## Search for the strain along [001] under uniaxial stress at which InP (zinc blende) reaches a target volume per atom

Runs with PET-OMat-S+D3(BJ) in UPET determine at which strain along [001] under uniaxial stress the volume per atom of InP (zinc blende) comes to 25.73 Å³, within 0.01 Å³. The settings open to calculation are 0, +0.8, +1.6 and +2.4 %, and no others.

The first run, at 0 %, gives 25.57 Å³. The current value is too low. It is known that stretching a crystal usually gives it more volume. The next setting is therefore +0.8 %, giving 25.63 Å³. By a straight line through the last two runs, the target lies near +2.13 %. At +2.4 %, the nearest available setting, the result is 25.74 Å³. That is close enough to the target, so the search stops here.